10 crystals that contain gallium are candidates. Goal: band gap 2.201 eV within 0.100 eV. The band gap of each is computed in turn with HSE06@PBE in GPAW 26.7.0. All crystal structures come from a prior relaxation with PBE. Candidates, with mean atomic mass as already known:

| candidate | structure | mean atomic mass (u) |
|---|---|---|
| AlGa4Sb2As2P | Cm | 73.0 |
| ZnGa4CdO8 | F-43m | 41.8 |
| LiGaAsI | R3m | 69.6 |
| AlGa3In2As5P | P1 | 72.6 |
| Ga6AsP4N | P1 | 52.6 |
| GaBi3O6 | R3 | 79.3 |
| LiGaO2 | P4_12_12 | 27.2 |
| AlGa5N6 | R3 | 38.3 |
| Al2GaAs2P | Imm2 | 50.8 |
| Ga2Te5 | I4/m | 111.1 |

Earlier results for crystals that contain gallium show that those with a higher mean atomic mass mostly have a smaller band gap. This guides the choice of candidates. Starting with LiGaO2, the calculation gives 4.832 eV. Above target. AlGa3In2As5P, whose mean atomic mass is higher at 72.6 u, gives 0.981 eV. Linear estimate: target at mean atomic mass ≈ 58.2 u. The closest remaining candidate, Ga6AsP4N at 52.6 u, gives 0.762 eV. Ga6AsP4N moves the value away from the target. The rule of thumb fails here, and mean atomic mass is not the only factor. The search continues. With the value below the target, ZnGa4CdO8 is tried next for its lower mean atomic mass of 41.8 u. The result is 3.325 eV. By a linear estimate from the last two results, the target lies at about 46.5 u in mean atomic mass. Next is Al2GaAs2P (50.8 u): 2.158 eV. This crystal is the one sought. Search complete.